The aim here is to find the pressure that gives Si3GeO8 (P-4m2) a minimum direct gap of 4.87 eV, within 0.02 eV. All runs use PBE, in GPAW 26.7.0. Values can be obtained at 0, 3, 6 and 9 GPa, but not in between.

The first setting is 9 GPa. It gives 5.14 eV. Too high a result at the end of the range leaves only one direction open. The first run gave such a result. The next run therefore uses 6 GPa. It yields 5.02 eV.

By a linear estimate from the last two runs, the target lies at about 2.3 GPa. The next run is at 3 GPa, the closest setting. It gives 4.86 eV. This is within the tolerance. The search ends here.